### A search among crystals that contain aluminium for a given effective hole mass: progress report

This search covers 16 crystals that contain aluminium. The aim is an effective hole mass of 0.73 mₑ, with a tolerance of 0.05 mₑ, and the effective hole mass is computed with GLLB-SC in GPAW 26.7.0 for one candidate at a time. The crystal structures were relaxed beforehand with PBEsol, a different method from the one used for these values.

We start from the minimum direct gap of each candidate, which earlier calculations provide:

| candidate | minimum direct gap (eV) |
|---|---|
| Al2SbAs (Pmn2_1) | 1.620 |
| Ga3AlAs4 (I-42m) | 1.532 |
| SrAlGeH (P3m1) | 2.080 |
| AlGa2N3 (Cmc2_1) | 4.229 |
| Al4GaInAs6 (P3m1) | 1.321 |
| Al3GaSb3As (Cm) | 1.051 |
| AlInAsP (Pmm2) | 2.109 |
| Al3InP4 (P-43m) | 2.961 |
| Ga3AlAs4 (P-43m) | 1.478 |
| Al2InN3 (I-4m2) | 3.125 |
| AlGa5N6 (P3m1) | 3.573 |
| AlGaO3 (R-3) | 6.772 |
| Al2GaN3 (Cm) | 5.242 |
| InAlSb2 (I-42d) | 1.299 |
| AlBP2 (R3m) | 1.997 |
| Al4Sb3P (P-43m) | 1.724 |

Among crystals that contain aluminium, a larger minimum direct gap has mostly gone together with a larger effective hole mass in earlier results. That trend helps decide which candidate to try next.

We started with AlGa5N6, which gives 0.57 mₑ.

Since the value is too low, we picked AlGa2N3, which has a larger minimum direct gap of 4.229 eV. The result is 0.57 mₑ.

The result is below the target, which points to a crystal with a larger minimum direct gap. Next is Al2GaN3 (5.242 eV), giving 0.75 mₑ.

This crystal is the one we were looking for, so the search stops here.